The refractive index of TaCu3Se4 (P-43m) as a function of share of Se replaced by S

The aim here is to find the share of Se replaced by S that gives TaCu3Se4 (P-43m) a refractive index of 2.602, within 0.010. I ran the calculations with PBEsol in the unnamed plane-wave code. Runs can be done at 0, 25, 50, 75 and 100 % and at no other setting.

I began with a run at 25 % and got 2.698. The value is too high, and one run alone does not show the direction. A second run at 0 % gave 2.742. Drawing a straight line through the last two results, I expected the target near 80 %. The closest setting I could use was 75 %, which gave 2.599. Since this lies within the tolerance, no further runs were needed. The search took three runs in total.

Here is the complete list of runs, in the sequence in which I made them:

| share replaced (%) | long-wavelength refractive index |
|---|---|
| 25 | 2.698 |
| 0 | 2.742 |
| 75 | 2.599 |